Calculations with MACE-MPA-0 in MACE are used to find the share of Se replaced by S that brings the lattice parameter b of WMoSe4 (single layer) to 5.5613 Å, within 0.0080 Å. Calculations can be done at 0, 25, 50, 75 and 100 % and at no other setting.

A first calculation at 100 % yields 5.5442 Å. A value that is too low at the outermost setting leaves a single direction open. The search therefore continues with 50 % and obtains 5.6467 Å.

The target is bracketed by the runs at 50 % and 100 %. A run at 75 %, in between, gives 5.5829 Å. Both 75 % and 100 % miss 5.5613 Å, although the target lies between their results and no setting exists between them. The best available choice is 100 %, which gives 5.5442 Å. A linear estimate puts the crossing near 89 %.